The mean nearest-neighbour distance of crystals of space group I-42d: a search for a given value

To find a crystal among 9 crystals of space group I-42d with a mean nearest-neighbour distance of 2.344 Å, within 0.040 Å, the candidates were calculated one by one with optB88-vdW, using VASP.

Each candidate's mean atomic mass was available in advance and is shown in the table below.

| candidate | mean atomic mass (u) |
|---|---|
| InCuTe2 | 108 |
| GaAgTe2 | 108 |
| GaCuSe2 | 73 |
| MgSiP2 | 29 |
| MgSiAs2 | 51 |
| LiPN2 | 16 |
| SiO2 | 20 |
| AlCuTe2 | 86 |
| MgCdTe2 | 98 |

In selecting candidates, I relied on the trend found earlier for crystals of space group I-42d: those with a higher mean atomic mass mostly showed a larger mean nearest-neighbour distance. Starting with GaAgTe2, the mean nearest-neighbour distance was found to be 2.704 Å. The result was too high. A candidate with a lower mean atomic mass was therefore chosen, GaCuSe2 at 73 u, and it gave 2.440 Å. A straight line through the last two results gave about 60 u for the mean atomic mass at the target. The candidate left closest to this was MgSiAs2, at 51 u, and it gave 2.450 Å. Contrary to the rule of thumb, MgSiAs2 moved the result away from the target. The mean atomic mass evidently did not decide the outcome on its own, and the search went on. To bring the value down, the search moved to a lower mean atomic mass: MgSiP2, with 29 u, gave 2.338 Å. With this result the crystal being looked for had been found, after four runs.